# Determination of the share of In replaced by Al at which In4SbAs2P (Cmmm) attains a specified lattice parameter a

For In4SbAs2P (Cmmm), the share of In replaced by Al is to be found at which the lattice parameter a equals 8.12 Å within 0.03 Å. Runs are made with r2SCAN in the unnamed code. Only the settings 0, 25, 50, 75 and 100 % can be used for runs.

Starting at 0 %, the calculation yields 8.22 Å.
The first run was made at an extreme of the available settings, and the value obtained was too high. Only the settings on one side therefore remain, and 25 % is taken next. It gives 8.12 Å.
The tolerance is met, and no further runs are needed. In all, two runs were made.